### Finding the share of Br replaced by Cl that gives CsPbBr3 (cubic perovskite) the wanted mean nearest-neighbour distance

Using MACE-MPA-0+D3(BJ) in MACE, I search for the share of Br replaced by Cl at which the mean nearest-neighbour distance of CsPbBr3 (cubic perovskite) equals 3.079 Å, within 0.004 Å. For this question, I am limited to 0, 16.7, 50, 83.3 and 100 %.

At 16.7 % the calculation gives 3.167 Å.

That is too high, and a single run does not tell me which way to go, so I make a second run at 50 %. It gives 3.121 Å.

The linear estimate from the last two runs puts the target at about 80 %. The nearest setting I can use is 83.3 %, and there I get 3.089 Å.

Fitting a straight line through the two latest runs, I estimate 94 %. At 100 %, the closest setting available, the value is 3.078 Å.

This is within the tolerance, so the search ends here.